Which of these 10 crystals that contain cobalt reaches a density of 9.05 g/cm³, to within 0.20 g/cm³? Candidates were calculated one by one, PBEsol in VASP. Known beforehand for each candidate is its mean atomic mass:

```
candidate     structure  mean atomic mass (u)
Co3Pd2PtSi3        Amm2                    74
FeCoSb2PS            Pm                    70
Co11Rh             Pmm2                    63
FeCoNi2          P4/mmm                    58
CoNiB2           P2_1/m                    35
Mn3Co2Ni4Pt3       P2/m                    92
LiCo3O6            C2/m                    28
Nb4Co7Ge6         Im-3m                    72
AlCoAg              R3m                    65
Co3Pd3PtW         P-4m2                   109
```

Earlier results for crystals that contain cobalt show that those with a higher mean atomic mass mostly have a higher density. That guides the choice here.

1. Starting with CoNiB2, the density comes out as 7.51 g/cm³.
2. That is below target. Next is FeCoNi2, with a higher mean atomic mass of 58 u. Result: 9.12 g/cm³.

That is close enough to 9.05 g/cm³ to be within the tolerance, so this crystal is the one sought.